Which of 10 crystals of 5 elements has a band gap of 0.8 eV, within 0.2 eV? We calculate the band gap for one candidate at a time, using HSE06 in the unnamed plane-wave code. The structures used here come from an earlier relaxation with PBE. The following table lists the mean atomic mass of the candidates, which is already known.

| candidate | structure | mean atomic mass (u) |
|---|---|---|
| AlGaIn2Se3S3 | P1 | 65.94 |
| MnAlGaFeF10 | Cm | 28.39 |
| NaLaZrTiO6 | P2/m | 39.70 |
| BaCaNbFeO6 | F-43m | 42.22 |
| SrLaCuTeO6 | F-43m | 51.37 |
| Ga6SbAs3PN | Cm | 67.49 |
| Ga3SbAsPN2 | Cm | 58.10 |
| KNaTaAsO6 | F-43m | 41.40 |
| Sc8Al2GaInN12 | P-1 | 31.93 |
| ZrHfSiGeO8 | P2 | 41.54 |

I used a trend from earlier results for crystals of 5 elements. In these, a higher mean atomic mass mostly comes with a smaller band gap.

1. First we calculate ZrHfSiGeO8. It gives 4.9 eV.
2. This is too high. So we pick a crystal with a higher mean atomic mass: Ga6SbAs3PN, with 67.49 u. It gives 0.0 eV.
3. A linear estimate from the last two results gives a mean atomic mass of about 63.25 u. AlGaIn2Se3S3 is the closest of the remaining candidates, with 65.94 u. It gives 0.9 eV.

This is within the tolerance of the target. So this is the crystal we were looking for.